### Finding the biaxial strain in the (0001) plane that gives CdGeO3 (R-3c) the wanted minimum direct gap

At what biaxial strain in the (0001) plane does the minimum direct gap of CdGeO3 (R-3c) come to 0.98 eV, within 0.03 eV? This is settled by calculations with GPAW 26.7.0 using WC. The structures had been optimised beforehand with PBEsol, a different method from that of the present calculations. In practice this question can only be addressed at -2, -1, 0, +1 and +2 %, since these are the only settings at which runs are possible.

At 0 %, the initial calculation yields 1.06 eV.

This value is too high, and since a single run cannot show which direction to take, a second run is made at -2 %, giving 1.30 eV.

On a linear estimate the target lies at about +0.7 %, and at +1 %, the nearest setting available, one obtains 0.93 eV.

The search thus closed without success. Between the adjacent settings 0 % and +1 % the result passes through the target of 0.98 eV, yet neither of them lies within the tolerance. The nearer is +1 %, which gives 0.93 eV, and linear interpolation between the two results points to a setting of about +0.6 %.